**Which of the crystals that contain sulfur has the wanted band gap**

Which of 11 crystals that contain sulfur has a band gap of 1.6 eV, within 0.1 eV? We calculate the band gap for one candidate at a time, using r2SCAN+D4 in VASP. The structures used here come from an earlier relaxation with r2SCAN.

Below is the known mean atomic mass for each candidate.

```
candidate          mean atomic mass (u)
MgZn7Se2S6 (P3m1)                 52.02
Hg2TeS (R3m)                     140.21
AlAgS2 (Amm2)                     49.74
Au3PS4 (I-42m)                    93.77
CuInS2 (I-42d)                    60.62
MgCd2HgS4 (I-42m)                 72.24
Cu2S (Pn-3m)                      53.05
Ag3PS4 (I-42m)                    60.35
CdS (rock salt)                   72.23
Mg3Se2S (P-3m1)                   43.82
KAgSb2S4 (C2)                     64.84
```

Earlier results for crystals that contain sulfur show a trend. Those with a higher mean atomic mass mostly have a smaller band gap. I used this to choose the next candidate. The first candidate is Ag3PS4. Its band gap comes out as 1.4 eV. Since the result is too low, we look for a lower mean atomic mass. MgZn7Se2S6 has 52.02 u. Its result is 2.2 eV. This is too high. So we pick a crystal with a higher mean atomic mass: Cu2S, with 53.05 u. It gives 1.7 eV. The value is close enough to 1.6 eV. This crystal is the answer.